For ScB2 (P6/mmm), we look for the pressure that gives a Young's modulus of 463.6 GPa (within 6.0 GPa). Calculations with PET-OMAD-S in UPET will tell us. The available settings are 0, 5, 10, 15 and 20 GPa. No values in between can be computed here.

Run one, at 15 GPa, gives 499.8 GPa. We are too high, and one point says nothing about the slope. Next we run at 5 GPa, and get 430.6 GPa. From a straight line through the last two results, we expect the target near 9.8 GPa. The nearest setting on offer is 10 GPa. There we get 464.4 GPa. That meets the tolerance. No further runs are needed.